Target: a minimum direct gap of 1.58 eV for HC5SIO (P2_1/c), within 0.05 eV. The setting varied is pressure, and each run uses HSE12 in the unnamed plane-wave code. The crystal structures had been relaxed beforehand with r2SCAN+D3(BJ). No settings other than 0, 1.5, 3, 4.5 and 6 GPa are available for calculation.

First run: 1.99 eV at 0 GPa.

The search began at one end of the range, where the value came out too high. Moving to the only side left, 3 GPa gives 1.32 eV.

A straight line through the last two runs reaches the target at about 1.8 GPa. The nearest available setting is 1.5 GPa, which gives 1.59 eV.

That meets the target of 1.58 eV within the tolerance, and the search stops after three runs.